For LaAlO3 (R-3c), we search for the biaxial strain in the (0001) plane that brings the mean nearest-neighbour distance to 2.023 Å, accepting any result within 0.002 Å. All runs use r2SCAN+D3(BJ)-ATM in the unnamed code. Runs are available at -4.5, -3, -1.5 and 0 % and at no other settings.

A first calculation at -3 % returns 2.007 Å.

The value obtained so far is too low. Since stretching a crystal usually moves its atoms apart, the next run uses -1.5 %, which gives 2.011 Å.

The last step did not go far enough, although its direction was right. A run further along, at 0 %, yields 2.023 Å.

That is within the tolerance, and the search stops here, after three runs in total.